The question is which pressure gives TaVO5 (P2/m) a minimum direct gap of 2.904 eV, within 0.010 eV. It was answered by calculations with GLLB-SC in GPAW 26.7.0. Be aware that the structures were not relaxed with the same method. The relaxation was done earlier with PBEsol. Bear in mind that we can only look at 0, 5, 10 and 15 GPa, since those are the settings for which runs can be done here.

Starting from 0 GPa, the first result is 2.708 eV. The first run sat at one end of the available settings and its value came out too low. That leaves only the settings on one side, so the next run uses 10 GPa, which gives 2.833 eV. A straight-line estimate through the last two runs lands at about 15.7 GPa. Since 15 GPa is the nearest available setting, that was run next, giving 2.902 eV. The search is finished: the result lies within the tolerance, reached in three runs.